The target is a volume per atom of 11.082 Å³ for TaWMoN3 (R3), with an accepted deviation of 0.030 Å³. The required biaxial strain in the (0001) plane is found from a series of r2SCAN calculations in VASP. The available settings are limited to 0, +1.5, +3 and +4.5 %, and no runs are possible at other values.

Starting at 0 %, the first result is 10.398 Å³. So far the result is too low. It is known that stretching a crystal usually gives it more volume. The search is therefore moved to +3 %, and 10.841 Å³ is obtained.

From a linear estimate based on the last two results, the target is expected near +4.6 %. The closest setting that can be used is +4.5 %, where 11.069 Å³ is obtained. This is within the tolerance around the target of 11.082 Å³, and the search is ended after three runs.